## Finding the pressure that gives ZnW6SiSe6 (P-6) a chosen mean nearest-neighbour distance

For ZnW6SiSe6 (P-6), we look for the pressure at which the mean nearest-neighbour distance comes to 2.5961 Å, within 0.0030 Å. Each run is a calculation with GFN1-xTB in tblite 0.8.0. Calculations are available only at the following settings: 0, 3, 6 and 9 GPa.

A first run at 0 GPa yields 2.6474 Å. The value so far is too high. Since pressure usually brings the atoms closer together, the next setting should lie on the side this indicates, so we try 3 GPa. It gives 2.6365 Å. The last step went the right way but not far enough, so the next run is at 6 GPa, further on. It gives 2.6065 Å. The change was in the right direction but not large enough. So we move further, to 9 GPa, which gives 2.5964 Å. The result lies within the tolerance, so no further runs are needed.